Out of 11 crystals of space group P-6m2, we want the one with a maximum zone-centre phonon frequency without LO shift of 378.3 cm⁻¹, give or take 20.0 cm⁻¹. Each candidate gets its own PET-OMat-S run in UPET 0.3.1.

We already know the mean nearest-neighbour distance of each candidate from earlier calculations. Here they are.

| candidate | mean nearest-neighbour distance (Å) |
|---|---|
| TiMoN2 | 2.155 |
| NaLaNi4Si2 | 2.482 |
| Ag2AuPd | 2.859 |
| TiZnIn2N4 | 2.071 |
| MgTiHg6 | 3.021 |
| TiNbN2 | 2.189 |
| Mn3Fe3Si2 | 2.513 |
| Ta6VSiC4 | 2.294 |
| Li6CS | 2.155 |
| NbRu4MoC6 | 2.163 |
| FeNi9 | 2.484 |

We look at earlier results for crystals of space group P-6m2. Those with a larger mean nearest-neighbour distance mostly show a lower maximum zone-centre phonon frequency without LO shift. So we choose with that in mind.

Start with MgTiHg6. It comes out at 180.7 cm⁻¹. That's below the target. We go for a smaller mean nearest-neighbour distance: Mn3Fe3Si2, with 2.513 Å. Result: 370.4 cm⁻¹. That matches 378.3 cm⁻¹. This is the one. It took two runs.